### Finding the pressure that gives RbCl (rock salt) a target volume per atom

At which pressure does the volume per atom of RbCl (rock salt) reach 33.147 Å³, within 0.200 Å³? We answer this with PBEsol calculations in VASP 6.6.1. Only 0, 0.5, 1 and 2 GPa can be chosen as settings for a run.

We start at 0.5 GPa and obtain 34.064 Å³. The current value is too high, and since pressure lowers the volume per atom, we choose 1 GPa for the next run. It yields 33.238 Å³. With this, we are within the tolerance of the target, and no further runs are needed.